Which of 12 crystals of space group I4/mmm has an effective electron mass of 0.426 mₑ, within 0.010 mₑ? The effective electron mass is calculated for one candidate at a time with r2SCAN in the unnamed plane-wave code.

Previous calculations give the following band gaps for the candidates.

```
candidate     band gap (eV)
Na2La2Zr3O10          3.854
In2CdF4               2.698
CaS2                  1.493
Sr4Hf3O10             4.302
Cs3Na2Br5             4.296
Sc4GaN5               0.535
Hf2Pb3O7              2.478
Sc3Al2N5              0.698
YBiSbBrO4             1.413
Sc4AlN5               0.435
Li2PbSb2O7            1.257
Sc4InN5               0.608
```

In earlier results for crystals of space group I4/mmm, the band gap and the effective electron mass mostly rise together, so that a larger band gap tends to accompany a larger effective electron mass. This informs the choice of candidate. For the first candidate, Na2La2Zr3O10, the effective electron mass comes out as 1.186 mₑ. Since the value exceeds the target, the next candidate has a smaller band gap. This is Sc4AlN5 (0.435 eV), which yields 0.247 mₑ. Drawing a straight line through the last two points gives a band gap of approximately 1.087 eV. Among the candidates not yet calculated, Li2PbSb2O7 (1.257 eV) is nearest, and it gives 0.425 mₑ. This candidate satisfies the target within the tolerance, which completes the search after three runs.